### Shear strain between [110] and [001] required for a given lattice thermal conductivity at 300 K of B2SbP (P-4m2)

The aim is to find the shear strain between [110] and [001] at which B2SbP (P-4m2) has a lattice thermal conductivity at 300 K of 182.82 W/(m K), within 0.90 W/(m K). The lattice thermal conductivity at 300 K is calculated with PBEsol in GPAW 26.7.0. Only the settings 0, +1.12, +2.25 and +3.38 % are accessible to the calculations.

At +1.12 %, the first calculation yields 187.22 W/(m K).

Too high. A second run at +2.25 % is needed to see which way the value moves. It gives 183.38 W/(m K).

That lies within the tolerance, so no further run is needed. Total: two runs.